The mean nearest-neighbour distance of NaMgHBr2 (Pmmm) was to be brought to 2.4371 Å, within 0.0020 Å, by choosing the pressure. Each run used PBEsol in Quantum ESPRESSO 7.5. Runs were possible only at 0, 0.5, 1, 1.5 and 2 GPa.

At 2 GPa, the first run gave 2.4268 Å.

The value so far was too low. Since pressure usually brings the atoms closer together, the next run used 1.5 GPa, which gave 2.4366 Å. That met the target of 2.4371 Å within the tolerance, which closed the search.